The target is a volume per atom of 14.661 Å³, with a tolerance of 0.800 Å³, among 11 crystals that contain chlorine. Each candidate is calculated in turn with PBE+D3(BJ) in CP2K. Known values of mean atomic mass for all candidates are listed here.

| candidate | structure | mean atomic mass (u) |
|---|---|---|
| SrCl2 | fluorite | 53 |
| Ca2CuCl2O2 | I4/mmm | 35 |
| Cd2BiCl | R3m | 117 |
| BaSrCl2F2 | Imma | 56 |
| SrSnNCl | R3m | 64 |
| CsSrCl3 | Cmcm | 65 |
| Cs3TlCl6 | Fm-3m | 82 |
| BaCl2 | fluorite | 69 |
| Li2HClO | Pnma | 13 |
| CsMgCl3 | P6_3/mmc | 53 |
| RbSrCl3 | Cmcm | 56 |

For crystals that contain chlorine, earlier results suggest that the volume per atom is mostly larger where the mean atomic mass is higher. Candidates are chosen with this in mind. Starting with Ca2CuCl2O2, the calculation gives 15.946 Å³. Since the value is above the target, a candidate with a lower mean atomic mass is chosen: Li2HClO, at 13 u. Its result is 14.559 Å³. This is the crystal that was looked for, so the search ends here.